Searching crystals that contain rhenium for a target elastic constant C12

Which of 14 crystals that contain rhenium has an elastic constant C12 of 132 GPa, within 10 GPa? We calculate the elastic constant C12 with PET-OMAD-S in UPET, one candidate at a time. The mean nearest-neighbour distance of each candidate is known from earlier calculations and appears below.

```
candidate  structure  mean nearest-neighbour distance (Å)
Re5As4          I4/m                               2.4874
ReW        CsCl type                               2.7006
ReMo            P3m1                               2.7270
ReWO6         P4/mbm                               1.8807
GaRe3          Pm-3n                               2.5029
Re3MoO12      P4/mmm                               1.8676
ReO3       ReO3 type                               1.8740
NbRe2      CdI2 type                               2.7049
Re3As2S3       P-62m                               2.4294
TiRe       CsCl type                               2.6701
ReWTeSe9        P3m1                               2.4824
ReMoO6        P6/mmm                               1.8750
Re2Si         I4/mmm                               2.5537
ReTeS          F-43m                               2.4854
```

In crystals that contain rhenium, a larger mean nearest-neighbour distance usually comes with a higher elastic constant C12, according to earlier results. The search relies on this. The first calculation treats ReWTeSe9 and yields 161 GPa. That is too high, so the next candidate has a smaller mean nearest-neighbour distance: Re3As2S3, at 2.4294 Å. It gives 188 GPa. Against the rule of thumb, Re3As2S3 lands further from the target. The mean nearest-neighbour distance is clearly not the only factor. Since the value is too high, we choose ReWO6, whose mean nearest-neighbour distance is smaller at 1.8807 Å. Its result is 132 GPa. The value falls within the tolerance, which makes this the crystal the search looks for.